The question here was which of the 13 crystals that contain tantalum reaches a density of states near the Fermi level of 0.334 states/eV per atom to within 0.020 states/eV per atom. I used PBEsol in Quantum ESPRESSO and calculated the candidates one after the other.

The table below lists the mean nearest-neighbour distance of each candidate, taken from earlier calculations.

| candidate | mean nearest-neighbour distance (Å) |
|---|---|
| Ti3Ta3Si4 (Amm2) | 2.492 |
| Ta2Nb3CN4 (Cm) | 2.201 |
| TiTa2C3 (Immm) | 2.184 |
| TaW (Cmme) | 2.725 |
| Na2TaBr6 (Fm-3m) | 2.771 |
| Ta3MoO6 (R3) | 2.086 |
| TaGaRu2 (Heusler) | 2.651 |
| TaNbW2 (Cmm2) | 2.730 |
| TaNbC2 (Pmm2) | 2.251 |
| ZrTaSi2 (Immm) | 2.629 |
| Ca2TiTaO6 (I4/m) | 2.064 |
| Ta2VN3 (P-62m) | 1.992 |
| TaMo3 (Cmmm) | 2.704 |

Among crystals that contain tantalum, a larger mean nearest-neighbour distance mostly goes with a higher density of states near the Fermi level, according to earlier results. This helped me decide which candidate to try.

The search started with Ta2VN3, whose density of states near the Fermi level turned out to be 0.203 states/eV per atom.

The value was too low. I therefore picked TiTa2C3, with a larger mean nearest-neighbour distance of 2.184 Å, and got 0.301 states/eV per atom.

A linear estimate from the last two results pointed to a mean nearest-neighbour distance of about 2.249 Å. I picked TaNbC2, with 2.251 Å, as the closest remaining crystal and obtained 0.806 states/eV per atom.

The straight line through the two most recent results meets the target at a mean nearest-neighbour distance of about 2.188 Å. The nearest candidate still left was Ta2Nb3CN4 (2.201 Å), which gave 0.321 states/eV per atom.

I took this crystal as the answer, having made four runs.